Calculations with r2SCAN in the unnamed code are used to find the biaxial strain in the (0001) plane at which the minimum direct gap of Al3GaInAs5 (R3m) comes to 0.802 eV, within 0.007 eV. Prior to these calculations, all structures were relaxed with PBE. Runs are possible at -0.75, 0, +0.75 and +1.5 % and at no other settings.

A first run was made at +1.5 %, giving 0.672 eV. The first run was made at an end of the available range, and the value obtained was too low. Only settings on one side therefore remain, and 0 % is used next. A value of 0.766 eV is obtained. A straight line through the last two runs reaches the target at about -0.57 %. The nearest available setting, -0.75 %, was run next and gave 0.804 eV. This agrees with the target of 0.802 eV within the tolerance. The search is therefore completed, after three runs.

The table below lists every run described above, in chronological order.

```
strain (%)  minimum direct gap (eV)
1.5                           0.672
0                             0.766
-0.75                         0.804
```